Calculations in VASP with PBE are used here. They should find the biaxial strain in the (11-20) plane at which ScTaC2 (P6_3/mmc) reaches a mean nearest-neighbour distance of 2.236 Å, within 0.001 Å. Only a limited set of settings is available. It consists of -1, -0.5, 0, +0.5 and +1 %.

The search begins at 0 %, with a result of 2.256 Å.

Our value is too high. Because stretching a crystal usually moves its atoms apart, the search moves toward -1 %. That run gives 2.236 Å. The result matches 2.236 Å within the tolerance. We stop here.